### Finding the share of Cu replaced by Al that gives Cu (fcc) a wanted mean nearest-neighbour distance

Question: at what share of Cu replaced by Al is the mean nearest-neighbour distance of Cu (fcc) equal to 2.579 Å, within 0.002 Å? Method: PBEsol calculations with GPAW. Only the settings 0, 25, 50 and 75 % are available for runs.

A first run at 75 % gives 2.758 Å. The first result, taken at an end of the range, was too high. That leaves settings on one side only, so we go on with 25 %, which yields 2.578 Å. That is close enough to 2.579 Å, so we stop. For exactly 2.579 Å, interpolation between the runs gives about 25.3 %.